## Search for a specified formation energy among crystals that contain lanthanum

This memo describes a search among 10 crystals that contain lanthanum for one with a formation energy of -0.48 eV/atom, within 0.10 eV/atom. Candidates are calculated one by one with PBEsol in the unnamed plane-wave code.

The table below lists the mean nearest-neighbour distance of each candidate, as known from earlier calculations.

| candidate | mean nearest-neighbour distance (Å) |
|---|---|
| La2LuAlO6 (Pm) | 2.021 |
| La3YO6 (Pm) | 2.330 |
| LaBr3 (P6_3/m) | 3.064 |
| La2ScInO6 (R-3) | 2.135 |
| LaScSi (I4/mmm) | 2.957 |
| LaLu3Al4O12 (Im-3m) | 1.991 |
| PaBa2LaO6 (Fm-3m) | 2.377 |
| ThLaZn4 (Pmmm) | 2.794 |
| LaSc2S4Cl (P4/mmm) | 2.527 |
| KLaTaBiO6 (P4mm) | 2.164 |

Within crystals that contain lanthanum, earlier results show a higher formation energy for most of those with a larger mean nearest-neighbour distance. This serves as a guide in choosing among the candidates. For LaLu3Al4O12, the first candidate, the calculated formation energy is -3.22 eV/atom. Since the result falls short of the target, the next candidate should have a larger mean nearest-neighbour distance. This is ThLaZn4 (2.794 Å), which gives -0.29 eV/atom. With the result too high, a candidate with a smaller mean nearest-neighbour distance is selected, namely LaSc2S4Cl at 2.527 Å. It yields -1.96 eV/atom. The search is closed without a match. Based on the results obtained and the rule used to guide the search, the desired crystal should have a mean nearest-neighbour distance between 2.527 Å and 2.794 Å, but none of the remaining candidates falls in that range. The closest result was that of ThLaZn4, at -0.29 eV/atom.